The share of S replaced by Se at which WMoTeS3 (single layer) attains a prescribed mean nearest-neighbour distance

For WMoTeS3 (single layer), the share of S replaced by Se is to be found at which the mean nearest-neighbour distance equals 2.576 Å within 0.006 Å. To this end, a series of calculations is performed in GPAW with PBE. Runs were possible at 0, 33.3, 66.7 and 100 % only, and the discussion below is confined to these settings.

The first calculation, at 0 %, gives 2.460 Å.

With the initial run placed at the end of the range and its result lying below the target, every remaining candidate setting lies on a single side. Of these, 33.3 % is taken next, and it gives 2.490 Å.

The last step moved the value in the right direction but not far enough. The next calculation is therefore made further on, at 66.7 %, and gives 2.508 Å.

The value moved towards the target but did not reach it. A calculation further along, at 100 %, gives 2.572 Å.

With this result, the target of 2.576 Å is met within the tolerance, and the search concludes after four runs.